**Rb4PdPtC4 (P-3m1): biaxial strain in the (0001) plane required for a given minimum direct gap**

This search determined the biaxial strain in the (0001) plane at which the minimum direct gap of Rb4PdPtC4 (P-3m1) equalled 2.969 eV within 0.010 eV, using PBE0@PBE in GPAW. The geometries used here came from an earlier relaxation with PBEsol. The runs were restricted to the following settings: -3, -1.5, 0, +1.5 and +3 %.

Starting at 0 %, the calculation returned 3.035 eV.

The value lay above the target. Since a single run gave no direction, a second was made at +1.5 %, giving 2.968 eV. The result lay within the tolerance around the target of 2.969 eV, so no further run was made.